Here we search for the pressure that gives Ba2SrTi3O9 (Cmmm) a volume per atom of 11.803 Å³, with a tolerance of 0.040 Å³, by running r2SCAN calculations in VASP 6.6.1. Runs are available at 0, 4, 8, 12 and 16 GPa and at no other settings.

A first calculation at 16 GPa yields 11.617 Å³. Our current value is too low. Because pressure lowers the volume per atom, the next run uses 8 GPa, and the result is 12.022 Å³. Drawing a straight line through the last two results, we expect the target near 12.3 GPa. We run at 12 GPa, the closest setting we can use, and get 11.811 Å³. That result is close enough to 11.803 Å³, and we can stop.